This memo records a search for the strain along [100] under uniaxial stress at which CaHfAl2O6 (Imm2) has a band gap of 4.18 eV, within 0.01 eV, using PBEsol in VASP. Calculations can be carried out for -1.2, 0, +1.2 and +2.4 % only, and at no other setting.

At +1.2 %, the first result is 4.10 eV.

This is below the target. One run does not show which direction to go, so a second run is made at 0 %. It gives 4.14 eV.

By a linear estimate, the target lies at about -1.2 %. Running at the nearest available setting, -1.2 %, gives 4.18 eV.

This is within tolerance of the target, and the search ends.